### Setting the strain normal to the plane of TaNbO5 (Pm) by variation of biaxial strain in the (001) plane

The question addressed was at what biaxial strain in the (001) plane the strain normal to the plane of TaNbO5 (Pm) would be -0.66 %, with a tolerance of 0.10 %. It was answered by a series of PBEsol calculations in VASP. The calculations were restricted to -2, -1, +1 and +2 %, and no other settings were available.

The search began at +2 %, where the result was -1.23 %.

The current value was too low, and because a crystal that is stretched in a plane usually gets thinner across it, the search turned to the side this implied. At +1 % the result was -0.63 %.

This met the target of -0.66 % within the tolerance, and no further runs were made.